Finding the strain along [001] under uniaxial stress that gives CuAu3Sn4 (P2/m) a chosen uniaxial stress

The aim is to find the strain along [001] under uniaxial stress at which CuAu3Sn4 (P2/m) has a uniaxial stress of −1.81 GPa, within 0.20 GPa. The runs use r2SCAN in VASP. Calculations are available only at -3, -1.5, +1.5 and +3 %.

A first calculation at +1.5 % yields 0.55 GPa.

The last result was too high. In general, more stretching needs more tensile stress. This led to −1.5 % as the next setting, with a result of −0.79 GPa.

By a linear estimate, the target lies at about −3.8 %. The run is made at −3 %, the nearest possible setting. It yields −1.82 GPa.

The search ends at −3 %. The value there is −1.82 GPa, which meets the target.